**Formation energy across crystals of space group I4/mmm that contain oxygen: locating a target value**

The candidates are 10 crystals of space group I4/mmm that contain oxygen, and the target is a formation energy of −1.77 eV/atom, within 0.08 eV/atom. Calculations with PBEsol in VASP 6.6.1 treat them one at a time. Earlier calculations provide the volume per atom of all candidates, as summarized below.

| candidate | volume per atom (Å³) |
|---|---|
| Zr2NbO6 | 10.586 |
| Mg4Bi2O | 20.156 |
| KAgO | 21.619 |
| Rb2K2Br2O | 32.547 |
| Sr2Ti2Sb2OF2 | 19.187 |
| Nd2ZnO4 | 13.192 |
| Ru2Pb3O7 | 13.088 |
| Sr2Ti2Bi2OF2 | 19.842 |
| Ba4TiRuSn2O12 | 13.421 |
| Sn5Se4O | 24.435 |

Earlier results show a trend among crystals of space group I4/mmm that contain oxygen: the volume per atom and the formation energy mostly rise together, so a larger volume per atom points to a higher formation energy. The candidates are chosen accordingly. First, Ba4TiRuSn2O12 is calculated, giving a formation energy of −2.41 eV/atom. A value that is too low calls for a larger volume per atom, so Sr2Ti2Sb2OF2, whose volume per atom is 19.187 Å³, is calculated next, giving −2.30 eV/atom. This is too low, so a crystal with a larger volume per atom is next: Sn5Se4O, with 24.435 Å³. It gives −0.46 eV/atom. A straight line through the last two results puts the target at a volume per atom of about 20.699 Å³. Of the remaining candidates, Mg4Bi2O comes nearest with 20.156 Å³ and gives −0.91 eV/atom. Since the result exceeds the target, the next choice is Sr2Ti2Bi2OF2, whose volume per atom of 19.842 Å³ is smaller. It yields −2.20 eV/atom. After five runs, the search stops short of its aim. The accumulated results and the guiding rule place the volume per atom of the wanted crystal between 19.842 Å³ and 20.156 Å³. None of the remaining candidates lies in that interval, and the nearest value obtained was −2.20 eV/atom, for Sr2Ti2Bi2OF2.